The strain along [001] under uniaxial stress required for a target mean nearest-neighbour distance of Ba4CaZr5O15 (Cmmm)

At which strain along [001] under uniaxial stress does the mean nearest-neighbour distance of Ba4CaZr5O15 (Cmmm) reach 2.2514 Å, within 0.0008 Å? Rigid-ion Morse calculations in LAMMPS 22 Jul 2025 answer this. Calculations are available only at the following settings: -2, -1, 0, +1 and +2 %.

A first run is made at +2 %. It gives 2.2604 Å. The value so far is too high. Since stretching a crystal usually moves its atoms apart, the next run uses 0 %, which gives 2.2575 Å. Still short of the target, the next run goes further, to -1 %, and yields 2.2515 Å. The value falls inside the tolerance around the target, 2.2514 Å, and the search ends.